Finding a target ionisation energy among films that contain arsenic

The task was to find a crystal with an ionisation energy of 5.9 eV, within 0.1 eV, among 9 films that contain arsenic. Calculations used r2SCAN in VASP, one crystal after another.

We started from earlier results. The table gives the band gap for each candidate.

| candidate | crystal structure | film | band gap (eV) |
|---|---|---|---|
| Ga3AlAs4(11-20) | P3m1 | 4.0 Å | 2.135 |
| TaNbAsP(010) | Imm2 | 3.4 Å | 0.169 |
| CaAgAs(11-20) | P6_3/mmc | 6.6 Å | 0.343 |
| Ga2In3As5(11-20) | R3m | 4.2 Å | 1.848 |
| In6SbAs2P3(10-10) | P31m | 6.5 Å | 1.175 |
| Al2Ga3Sb4As(100) | Imm2 | 8.6 Å | 0.753 |
| Ga2InAs3(010) | Imm2 | 12.5 Å | 1.036 |
| AlAs(110) | zinc blende | 8.0 Å | 1.519 |
| In5As4P(100) | I-4m2 | 4.3 Å | 1.837 |

The choice followed earlier results for films that contain arsenic. In these, the ionisation energy was mostly higher where the band gap was larger.

In6SbAs2P3(10-10) was calculated first. The ionisation energy was 5.4 eV. The result was below the target. We chose Ga3AlAs4(11-20), whose band gap was larger at 2.135 eV. It gave 5.8 eV. This was the crystal we were looking for. The search stopped.